The aim is a crystal with an ionisation energy of 5.194 eV, within 0.040 eV, chosen from 9 films that contain tellurium. Candidates are calculated one by one with PW91 in VASP. The crystal structures had been relaxed beforehand with a different method, PBEsol.

Here is the band gap of each candidate, as found in earlier calculations.

```
candidate          crystal structure    film  band gap (eV)
Hg3Te2Se(11-20)                 P3m1   9.0 Å          0.594
MgZnTe2(11-20)                   R3m  11.0 Å          1.978
Sn2TeS(11-20)                   R-3m   8.5 Å          0.664
AgInTe2(11-20)                   R3m   9.2 Å          0.706
SnPb4TeSe4(11-20)                R3m   6.5 Å          0.433
CdHgTeS(11-20)                  P3m1   6.5 Å          1.496
SrTe(110)                  rock salt   4.7 Å          2.291
HgZnTe2(11-20)                   R3m   8.9 Å          1.129
Ge2SnTe2Se(010)                   Cm  10.4 Å          0.420
```

Earlier results for films that contain tellurium show that those with a larger band gap mostly have a higher ionisation energy. I use this to guide my choice.

For Hg3Te2Se(11-20), the first candidate, I find 5.021 eV.

The result is too low. The next candidate should have a larger band gap, so I take AgInTe2(11-20), with 0.706 eV, and obtain 5.062 eV.

That is too low, so I turn to a crystal with a larger band gap: HgZnTe2(11-20), at 1.129 eV. It gives 5.093 eV.

Too low, then. I move to CdHgTeS(11-20), whose band gap is larger at 1.496 eV, and get 5.484 eV.

So the search finds nothing. My results, read together with the rule behind the search, put the wanted band gap between 1.129 eV and 1.496 eV, yet I have no untried candidate in that range. For reference, the closest value was the one for HgZnTe2(11-20), 5.093 eV.